**Matching a wanted density in Ti2AuPd (Pmm2) by changing the strain along [001] under uniaxial stress**

The task is to find the strain along [001] under uniaxial stress at which Ti2AuPd (Pmm2) has a density of 10.64 g/cm³, within 0.01 g/cm³. I use PBEsol calculations in Quantum ESPRESSO for it. Keep in mind that the setup allows -0.75, 0, +0.75 and +1.5 % and nothing else.

I start at 0 % and get 10.61 g/cm³.

The value so far is too low. Since stretching a crystal usually lowers its density, I move to -0.75 %, which gives 10.64 g/cm³. This meets the target 10.64 g/cm³ within the tolerance, so no further runs are needed.